One at a time, 9 crystals of space group R-3c that contain oxygen are calculated with HSE06 in the unnamed code until one reaches a volume per atom of 10.95 Å³, within 0.10 Å³.

The table lists the known mean atomic mass of each candidate.

| candidate | mean atomic mass (u) |
|---|---|
| Ga2O3 | 37.49 |
| YGaO3 | 41.33 |
| SrHfO3 | 62.82 |
| LaGaO3 | 51.33 |
| In2O3 | 55.53 |
| Y2O3 | 45.16 |
| SrSnO3 | 50.87 |
| ScGaO3 | 32.54 |
| LuGaO3 | 58.54 |

The choice draws on earlier results for crystals of space group R-3c that contain oxygen: there, a higher mean atomic mass usually comes with a larger volume per atom.

The search starts with Y2O3, which gives 14.48 Å³.

The value exceeds the target, which points to a lower mean atomic mass. ScGaO3, with 32.54 u, gives 10.28 Å³.

Linear estimate: a mean atomic mass of about 34.55 u. Nearest remaining candidate: Ga2O3, at 37.49 u, giving 9.63 Å³.

The result for Ga2O3 moved away from the target, against the rule of thumb, so the mean atomic mass is not all that counts. The search goes on. A higher mean atomic mass should raise the result, so YGaO3 (41.33 u) follows and gives 10.93 Å³.

That matches the target of 10.95 Å³, so this is the crystal sought. The search ends after four runs.